Which of 9 crystals of space group Fm-3m has an elastic constant C11 of 352 GPa, within 10 GPa? To answer this, the elastic constant C11 is calculated for one candidate at a time with LDA in VASP. Earlier calculations provide the mean nearest-neighbour distance of every candidate, as listed in the following table.

| candidate | mean nearest-neighbour distance (Å) |
|---|---|
| SrCaTi2O6 | 2.077 |
| Li3Ag | 2.699 |
| Li3Zn | 2.681 |
| K2TeCl6 | 2.727 |
| Sr2ZrSnO6 | 2.194 |
| SrZr2PbO6 | 2.225 |
| LiAg7 | 2.814 |
| Cs2TeCl6 | 2.763 |
| Li3Cd | 2.780 |

Among crystals of space group Fm-3m, a larger mean nearest-neighbour distance has mostly gone with a lower elastic constant C11 in earlier results, and the choice of candidates is guided by this.

First, Li3Zn is calculated, giving an elastic constant C11 of 32 GPa. That falls short, so the next candidate is SrCaTi2O6, with a smaller mean nearest-neighbour distance of 2.077 Å. The calculation gives 391 GPa. A straight line through the last two results puts the target at a mean nearest-neighbour distance of about 2.143 Å. Of the candidates left, Sr2ZrSnO6 comes closest (2.194 Å), and it gives 347 GPa. The search therefore ends here, after three runs, with this crystal as the answer.